Among 8 gallium-doped crystals, we search for one whose substitution energy equals 5.6 eV to within 0.2 eV. Each candidate is calculated in turn with PBE in VASP 6.6.1. The change in volume per atom of every candidate is already known from earlier calculations and is collected below.

```
candidate   crystal structure                      defect  change in volume (%)
Si3Sn                      R3  Ga-doped, cell of 24 atoms                  -2.0
SiO2                      R32  Ga-doped, cell of 27 atoms                   3.5
Zr2SiSnO8               I-4m2  Ga-doped, cell of 48 atoms                   1.4
GeSn3O8                  Cmmm  Ga-doped, cell of 24 atoms                  -1.6
Ge2SnTeSe2               P3m1  Ga-doped, cell of 24 atoms                  -2.1
IrSi                     Pnma  Ga-doped, cell of 32 atoms                   0.1
VCoSi            half-Heusler  Ga-doped, cell of 24 atoms                   0.9
PdSi                    P2_13  Ga-doped, cell of 32 atoms                   0.0
```

Earlier results give a useful pointer here: among gallium-doped crystals, those with a larger change in volume per atom tend, in most cases, to have a higher substitution energy as well. Starting with Ga-doped PdSi, we obtain a substitution energy of -0.7 eV. This is too low, so a crystal with a larger change in volume per atom is chosen next: Ga-doped SiO2, with a change in volume per atom of 3.5 %. It gives 5.6 eV. That crystal meets the target within the tolerance, so the search concludes here, having taken two runs.